Finding the biaxial strain in the (010) plane that gives Cu2GeSe3 (Imm2) a target density

We look for the biaxial strain in the (010) plane that brings the density of Cu2GeSe3 (Imm2) to 5.57 g/cm³, with a tolerance of 0.01 g/cm³. Each run uses r2SCAN in the unnamed plane-wave code. For this task, you pick your runs from -1, -0.5, 0, +0.5 and +1 % and from nothing else.

At 0 %, the first calculation yields 5.60 g/cm³. So far the result is too high. We know that stretching a crystal usually lowers its density. This tells us which side to search, and the next run uses +0.5 %, which gives 5.57 g/cm³. With this result the search is complete.